The aim was to find the biaxial strain in the (100) plane at which the maximum zone-centre phonon frequency without LO shift of MgScGaSnN4 (Pm) reached 666 cm⁻¹, within 1 cm⁻¹. Calculations with PBEsol in the unnamed plane-wave code were used to answer this. Only the settings 0, +1.2, +2.4 and +3.6 % were available for the runs.

Starting at +1.2 %, the calculated value was 673 cm⁻¹.
Being too high, the first result alone did not indicate which way to move. A second run at +3.6 % gave 666 cm⁻¹.
The result lay close enough to the target of 666 cm⁻¹, so the search stopped here.